# Mean nearest-neighbour distance of PbSbAsO6 (P-31c) as a function of biaxial strain in the (0001) plane

The target is a mean nearest-neighbour distance of 1.928 Å ± 0.002 Å for PbSbAsO6 (P-31c). The required biaxial strain in the (0001) plane is found from LDA runs in CP2K. The accessible settings are restricted to -2.4, -1.2, 0, +1.2 and +2.4 %.

We begin at -1.2 % and obtain 1.935 Å. With the value too high, the next step follows from physics: stretching a crystal usually moves its atoms apart. Hence -2.4 %, giving 1.927 Å.

With 1.927 Å, the run at -2.4 % meets the target. The search took two runs. An exact 1.928 Å would follow at about -2.25 %, interpolated between runs.